# Adjustment of biaxial strain in the (0001) plane to set the density of MoSe2 (P6_3/mmc)

The biaxial strain in the (0001) plane is sought at which MoSe2 (P6_3/mmc) has a density of 7.7 g/cm³, with a tolerance of 0.1 g/cm³. Calculations with PBE+D3(BJ) in GPAW 26.7.0 decide the question. The set of permitted settings is restricted to -4.5, -3, -1.5 and 0 %.

The first run, at 0 %, gives 7.1 g/cm³.

The setting -3 % is chosen next, since the value so far is too low and stretching a crystal usually lowers its density. The calculation at -3 % gives 7.5 g/cm³.

The linear estimate based on the last two runs is -4.5 %. At -4.5 %, the nearest setting available, the result is 7.7 g/cm³.

The deviation from 7.7 g/cm³ is within the tolerance. The search is complete after three runs.